### Searching crystals of space group Amm2 for a chosen formation energy

Among 12 crystals of space group Amm2, we want one with a formation energy of -2.451 eV/atom, give or take 0.100 eV/atom. The calculations use SevenNet-l3i5+D3(BJ) in SevenNet and treat one candidate per run. The table below lists the mean atomic mass of each candidate, which is already known.

| candidate | mean atomic mass (u) |
|---|---|
| Al4SbAs2P | 51.31 |
| BaCaTi2O6 | 36.91 |
| Ba2TiPbO6 | 62.57 |
| KLaZr2O6 | 45.64 |
| In4SbAs2P | 95.23 |
| RbHf2AlS5O | 64.57 |
| SrZrO3 | 45.37 |
| AlGaB2N4 | 21.79 |
| Sr2ZrSnO6 | 48.12 |
| Ga4SbAs2P | 72.68 |
| SrTi2PbO6 | 48.65 |
| Ba2TiSnO6 | 53.72 |

The search is guided by a trend seen in earlier results for crystals of space group Amm2. Those with a higher mean atomic mass mostly also have a higher formation energy. The first candidate is In4SbAs2P, and its formation energy comes out as -0.129 eV/atom. The result is above the target. We move to a crystal with a lower mean atomic mass, RbHf2AlS5O at 64.57 u, and obtain -1.637 eV/atom. A linear estimate based on the last two results points to a mean atomic mass of about 48.02 u. The nearest candidate still available is Sr2ZrSnO6, with 48.12 u. It gives -2.798 eV/atom. From a straight line through the last two points, the target should lie near a mean atomic mass of 53.04 u. Among the remaining candidates, Ba2TiSnO6 (53.72 u) is closest, and it yields -2.757 eV/atom. Too low, so we choose a higher mean atomic mass. The next candidate is Ba2TiPbO6 (62.57 u), which gives -2.482 eV/atom. Its result is within the tolerance, so the search stops here with this crystal as the answer.